Screening crystals that contain silicon by band gap

Here we go through 10 crystals that contain silicon, calculating the band gap of one at a time with r2SCAN+SOC in VASP, until one reaches 3.528 eV within 0.300 eV. The crystal structures were relaxed beforehand with PBEsol.

The mean atomic mass is already known for every candidate and is listed below.

```
candidate     structure  mean atomic mass (u)
Si3Sn7             Imm2                    92
CdSiO3             R-3c                    38
SiGe2Sn           P-4m2                    73
CeSi               Pnma                    84
SiO2              I-42d                    20
SiGe5              P3m1                    65
Si2Sn            P6/mmm                    58
SiO2           I4_1/amd                    20
SiGe2C           Pmn2_1                    46
Si2Sn      antifluorite                    58
```

Earlier work on crystals that contain silicon shows that their band gaps mostly fall as their mean atomic masses grow, so the mean atomic mass of a candidate is a fair guide to its band gap. The first candidate is Si3Sn7, and its band gap comes out as 0.000 eV. This is too low, so we go to a crystal with a lower mean atomic mass: Si2Sn (P6/mmm), whose mean atomic mass is 58 u. It gives 0.000 eV. We need a higher value, so we choose SiO2 (I-42d) with its lower mean atomic mass of 20 u. It gives 6.428 eV. A straight line through the last two points reaches the target at a mean atomic mass near 37 u. The best match left is CdSiO3, with a mean atomic mass of 38 u, which gives 3.354 eV. The search ends here, since this crystal is the one sought.